We searched for the pressure that gave AlFeO3 (R32) a lattice parameter a of 4.8109 Å, within 0.0020 Å. The calculations used rigid-ion Morse in LAMMPS 22 Jul 2025. The answer had to come from runs at 0, 2, 4 and 6 GPa. Those were the only settings allowed.

The first run was at 0 GPa. It gave 4.8334 Å. We had a value that was too high. The physics was clear: pressure usually shortens the lattice parameters. So 4 GPa came next. Its result was 4.8099 Å. The run at 4 GPa gave 4.8099 Å and met the target. We stopped after two runs.